The goal is a band gap of 0.36 eV for Ba2NbInO6 (P4/mmm), within 0.01 eV. We change the pressure and calculate the band gap with r2SCAN, using GPAW. The available settings are 0, 1.5, 3 and 4.5 GPa. No other values can be used.

At 0 GPa, the first run gives 0.41 eV. The result of the first run, at an end setting, is too high. This leaves settings on one side only. So 1.5 GPa is the next choice. It gives 0.36 eV. This is within the tolerance, so the search ends.